This study identifies, by calculation, the thickness of a film with (100) faces required for the ionisation energy of TiO2 (rutile) to equal 7.806 eV within 0.020 eV. All runs use PBEsol as implemented in Quantum ESPRESSO. The search is restricted to the discrete settings 4.6, 6.9, 9.2 and 11.5 Å.

The search begins at 11.5 Å, where the value is 7.639 eV. The starting setting lay at the end of the available range and produced a value that was too low. Only settings on one side are thus admissible, and 6.9 Å, tested next, gives 7.806 eV. This value meets the target within the tolerance, and no further calculations are required.